The aim is a lattice parameter a of 6.0183 Å for SnSe (rock salt), with a tolerance of 0.0020 Å. The required share of Sn replaced by Bi is located by a series of r2SCAN calculations in VASP. The settings considered here are restricted to 0, 6.25, 12.5 and 25 %.

Starting at 12.5 %, the calculation gives 6.0384 Å.

The result exceeds the target. A second run, at 0 %, is needed to establish the direction, and it gives 6.0197 Å.

This lies within the tolerance, and the search was concluded after two runs.